## The mean nearest-neighbour distance of HfSnSe2S2 (single layer) as a function of share of Hf replaced by Zr

Using PET-MAD-S 1.6 in UPET, I searched for the share of Hf replaced by Zr that brings the mean nearest-neighbour distance of HfSnSe2S2 (single layer) to 2.6076 Å, within 0.0007 Å. The available settings are 0, 25, 50, 75 and 100 %. No runs are possible between or beyond these values.

I started at 0 %, which gave 2.5993 Å. The first run, made at the limit of the available settings, produced a value that was too low. All remaining candidates therefore lay on one side of it, and of these I took 50 %, which gave 2.6027 Å.

The direction was right, but the step was too short, so the next run was at 100 %. It gave 2.6139 Å. A linear estimate from the last two runs points to about 72 %. I used 75 %, the closest available setting, and it gave 2.6076 Å. Since this lies within the tolerance, no further runs were needed. The search took four runs in total.